At which share of Zn replaced by Ag does the shear modulus of ZnPt (P4/mmm) come to 69.48 GPa, within 1.00 GPa? This is determined from PBEsol calculations carried out in the unnamed plane-wave code. The set of settings at which runs are possible is limited to 0, 25, 50 and 75 %.

Starting at 50 %, the calculation returns 63.13 GPa. The first result lies below the target, but the direction in which to proceed cannot be inferred from one run. At 0 %, the value is 72.81 GPa. A straight line through the last two runs reaches the target at about 17 %. The nearest available setting, 25 %, gives 69.01 GPa. The result is within the tolerance, so the search is complete after three runs.